Target: a change in volume per atom of -2.94 % for Lu2TlAg (Heusler), within 0.30 %. The setting varied is pressure, and each run is carried out with r2SCAN in VASP. Calculations can be carried out only at 1.5, 3, 4.5 and 6 GPa, so any answer is restricted to these settings.

We start at 3 GPa, which gives -3.66 %. Too low. A single run cannot indicate the direction of change, so we try 6 GPa next, which gives -6.61 %. Since the result moved away from the target, 1.5 GPa, on the opposite side, is tried next and gives -1.94 %. The search ends without a match. Settings 1.5 GPa and 3 GPa are adjacent and bracket -2.94 %, yet both results fall outside the tolerance. Of the two, 3 GPa comes closest with -3.66 %, and linear interpolation places the target at roughly 2.4 GPa.